Aim: to find the pressure at which the lattice parameter a of FePd (P4/mmm) reaches 2.6477 Å, within 0.0020 Å. Method: PET-OMat-S calculations in UPET 0.3.1. The protocol allows calculations at 0, 2.5, 5, 7.5 and 10 GPa and at no intermediate or further settings.

Run 1, at 0 GPa, gives 2.6527 Å. At this stage the result is too high, and pressure usually shortens the lattice parameters. Setting 5 GPa is therefore run next. It gives 2.6410 Å.

Estimate (straight line through the last two runs): about 2.1 GPa. Next run at 2.5 GPa, nearest available. Result: 2.6468 Å. With this result inside the tolerance, the search is concluded.